One candidate at a time, LDA calculations in VASP give the maximum atomic spin moment of 10 crystals of two elements, until one reaches 1.813 μB within 0.070 μB. The geometries come from an earlier relaxation with PBE.

Earlier calculations give the density of states near the Fermi level of each candidate:

| candidate | structure | DOS within 0.2 eV of the Fermi level (states/eV per atom) |
|---|---|---|
| MnFe7 | P2/m | 1.104 |
| FeCo9 | Amm2 | 1.053 |
| Ni3Pt | Cu3Au type | 1.769 |
| Mn3Fe5 | Im-3m | 1.367 |
| AlFe3 | Fm-3m | 0.977 |
| Ni3Pd | Cu3Au type | 1.806 |
| CrSb2 | I4/mcm | 0.659 |
| Ni3Pt | R-3m | 1.767 |
| Co2Cu | I4/mcm | 1.241 |
| CuRh2 | I4/mcm | 1.827 |

The choice of candidate follows a pattern seen earlier for crystals of two elements. Where the density of states near the Fermi level is higher, the maximum atomic spin moment is mostly smaller.

1. We begin with FeCo9. Its maximum atomic spin moment comes out as 2.296 μB.
2. The result is above the target. We turn to Mn3Fe5, whose density of states near the Fermi level is higher at 1.367 states/eV per atom, and obtain 2.015 μB.
3. To lower the result, we choose Ni3Pt (R-3m), whose density of states near the Fermi level of 1.767 states/eV per atom is higher. The calculation gives 0.666 μB.

No crystal meeting the condition was found in three runs. Taken together with the guiding rule, the results narrow the wanted density of states near the Fermi level to the interval between 1.367 states/eV per atom and 1.767 states/eV per atom. The untried candidates all lie outside it, so the search ends. The closest value obtained was 2.015 μB, for Mn3Fe5.